### Searching crystals that contain aluminium for a wanted band gap

Which of 10 crystals that contain aluminium has a band gap of 0.844 eV, within 0.080 eV? We calculate the band gap with revPBE in ABINIT 10.8.3, one candidate at a time. Before these calculations, the structures had been relaxed with PBE. We do not need to calculate the mean atomic mass. It is known for all candidates:

```
candidate      structure  mean atomic mass (u)
AlP          zinc blende                  29.0
ScAlN2              P3m1                  25.0
AlBSbAs             Pmm2                  58.6
GaAlP2             F-43m                  39.7
Al3GaP4            P-43m                  34.3
AlGa2As3            P3m1                  65.2
InAlN2              P3m1                  42.5
RbHf2AlO6         P4/mmm                  56.5
Al3InSb4           P-43m                  85.4
RbHf2AlS4O2         Cmmm                  63.0
```

We can lean on earlier results for crystals that contain aluminium. In those, crystals with a higher mean atomic mass mostly had a smaller band gap. The choice follows this trend.

First up is RbHf2AlO6, with a band gap of 2.580 eV. That is too high. So next we pick a crystal with a higher mean atomic mass: Al3InSb4, at 85.4 u. It gives 0.839 eV. So the search ends here, after two runs. This is the crystal we wanted.